We search 14 crystals of the CsCl type for one with a Debye temperature of 172.1 K to within 20.0 K, running LDA calculations in SIESTA one candidate at a time.

The table below lists the mean nearest-neighbour distance for every candidate, taken from earlier calculations.

| candidate | mean nearest-neighbour distance (Å) |
|---|---|
| AlRh | 2.5573 |
| MgAg | 2.8096 |
| ZnIr | 2.5719 |
| ScRh | 2.7349 |
| VMn | 2.4388 |
| FeCo | 2.3990 |
| YRh | 2.9070 |
| LiMg | 2.9110 |
| AuSn | 2.9916 |
| HfRu | 2.7528 |
| LiPb | 3.0083 |
| ZnRh | 2.5505 |
| AlCo | 2.4196 |
| NbMo | 2.7528 |

We let earlier results for crystals of the CsCl type guide the choice. In those, the ones with a larger mean nearest-neighbour distance mostly have a lower Debye temperature.

We start with ZnIr, whose Debye temperature comes out as 359.8 K. We need to come down, so we try a larger mean nearest-neighbour distance: MgAg at 2.8096 Å, which gives 317.5 K. That is too high, so the next candidate should have a larger mean nearest-neighbour distance: LiPb, with 3.0083 Å. It gives 163.8 K. That lies close enough to 172.1 K, so this is the crystal the search was meant to find.